Calculations with PBEsol in the unnamed plane-wave code are used to find the biaxial strain in the (0001) plane at which the volume per atom of LaAuGe (P6_3mc) matches 23.029 Å³, with a tolerance of 0.020 Å³. Runs were possible at -1.5, -0.75, 0, +0.75 and +1.5 % only, and the discussion below is confined to these settings.

A first run is made at 0 %, yielding 22.967 Å³. At +1.5 %, the calculation gives 23.196 Å³. This setting was selected because the preceding value was too low and because stretching a crystal usually gives it more volume. The straight line defined by the last two results crosses the target at roughly +0.41 %. The run at +0.75 %, the nearest setting, gives 23.075 Å³. Although the target of 23.029 Å³ falls between the results obtained for 0 % and +0.75 %, which are neighbouring settings, neither result lies within the tolerance. Of the two, +0.75 % comes closest, giving 23.075 Å³. A straight line drawn between the two results would meet the target at roughly +0.43 %.